### Which of the crystals of four elements has the formation energy we want

Which of these 15 crystals of four elements has a formation energy of −2.7005 eV/atom, give or take 0.1000 eV/atom? We go through them one by one, computing the formation energy with PBE in VASP.

Each candidate's mean nearest-neighbour distance is already known from earlier calculations, and the table below lists them:

| candidate | mean nearest-neighbour distance (Å) |
|---|---|
| CoNiPd2O4 (C2/m) | 1.94 |
| Sr2CuWS6 (Fm-3m) | 2.58 |
| BaZrIn3Sn3 (P4mm) | 3.24 |
| CuAgAs2Te2 (Pmn2_1) | 2.53 |
| Y2Sc9GaN12 (C2/m) | 2.24 |
| SrTiAl2O6 (P-3m1) | 1.92 |
| Na2InBr2Cl (P3m1) | 3.01 |
| Cu3Au2PdSn2 (Pm) | 2.72 |
| YTlPdO4 (I4mm) | 2.17 |
| Ga2In3Sb4As (Cm) | 2.69 |
| ScCr2CuS4 (P4/mmm) | 2.35 |
| Cd3HgSe2S2 (Pmm2) | 2.61 |
| BaZr2PbO6 (Cm) | 2.18 |
| MgCd2HgS4 (Amm2) | 2.52 |
| Sr2ScNbO6 (I4/m) | 2.14 |

For crystals of four elements, earlier results show that the mean nearest-neighbour distance and the formation energy mostly rise together, with a larger mean nearest-neighbour distance going along with a higher formation energy, and that guides the search.

The first candidate is ScCr2CuS4, with a formation energy of −0.6214 eV/atom. The value lies above the target. A crystal with a smaller mean nearest-neighbour distance should help, so CoNiPd2O4 (1.94 Å) is next, giving −0.7733 eV/atom. The result is too high, so a crystal with a smaller mean nearest-neighbour distance comes next: SrTiAl2O6, with a mean nearest-neighbour distance of 1.92 Å. It gives −2.7609 eV/atom. So the search stops here, since this crystal is the one we were after, found after three runs.